Runs with MACE-MPA-0 in MACE search for the biaxial strain in the (001) plane that brings the density of RuO2 (rutile) to 6.749 g/cm³, within 0.010 g/cm³. At -3, -2, -1 and 0 % a run is possible, and at no other setting.

Run one: 0 %, giving 6.713 g/cm³. The value so far is too low. Since stretching a crystal usually lowers its density, the next setting is −1 %. It gives 6.776 g/cm³. Between −1 % and 0 %, two neighbouring settings, the result passes 6.749 g/cm³. Neither is close enough. −1 % is nearest, with 6.776 g/cm³. By a straight line, the target would be reached at about −0.6 %.